# Finding the strain along [100] under uniaxial stress at which Sc3InN4 (P2_1/m) reaches a target band gap

For Sc3InN4 (P2_1/m), we look for the strain along [100] under uniaxial stress that gives a band gap of 1.196 eV within 0.007 eV. Each run is a calculation with r2SCAN in VASP 6.6.1. Calculations can be carried out only at the following settings: -1.5, -0.75, 0, +0.75 and +1.5 %.

The run at 0 % serves as a starting point and gives 1.216 eV. Too high so far. To find out which way the value moves, we try -1.5 % and obtain 1.145 eV. A linear estimate from the last two runs places the target near -0.42 %. We therefore run at -0.75 %, the closest setting available, and obtain 1.181 eV. The results for the neighbouring settings -0.75 % and 0 % enclose the target of 1.196 eV, but both miss the tolerance. Of the two, -0.75 % is closer, at 1.181 eV. A linear fit between them suggests that the target would be met at about -0.43 %.